Among 11 sheets that contain sulfur, which one has an electron affinity of 4.3 eV, within 0.1 eV? I find out with LDA calculations in SIESTA 5.4.2, one crystal at a time. Here is the band gap of each candidate, as known from previous calculations.

```json
[
  {"candidate": "GaIn2Se2S", "form": "single layer", "band gap (eV)": 1.87},
  {"candidate": "PtSnS4", "form": "3 layers", "band gap (eV)": 0.69},
  {"candidate": "ZrSn3S8", "form": "2 layers", "band gap (eV)": 0.54},
  {"candidate": "MoS2", "form": "turned 180°, S over S", "band gap (eV)": 1.58},
  {"candidate": "PdPtS4", "form": "single layer", "band gap (eV)": 1.15},
  {"candidate": "As2S3", "form": "single layer", "band gap (eV)": 1.01},
  {"candidate": "Tl2S", "form": "single layer", "band gap (eV)": 1.19},
  {"candidate": "HfS3", "form": "2 layers", "band gap (eV)": 0.79},
  {"candidate": "TaWS4", "form": "single layer", "band gap (eV)": 0.00},
  {"candidate": "Al4Te2SeS", "form": "single layer", "band gap (eV)": 1.62},
  {"candidate": "Mo2SeS3", "form": "2 layers", "band gap (eV)": 1.25}
]
```

To pick candidates, I rely on what earlier results show for sheets that contain sulfur: those with a larger band gap mostly have a smaller electron affinity.

For TaWS4, the first candidate, I get an electron affinity of 5.9 eV.

This is too high, so I take a crystal with a larger band gap next: PdPtS4, whose band gap is 1.15 eV. It gives 5.3 eV.

The result is above the target. I therefore choose GaIn2Se2S, with a larger band gap of 1.87 eV, and get 4.3 eV.

GaIn2Se2S meets the target with 4.3 eV, after three runs.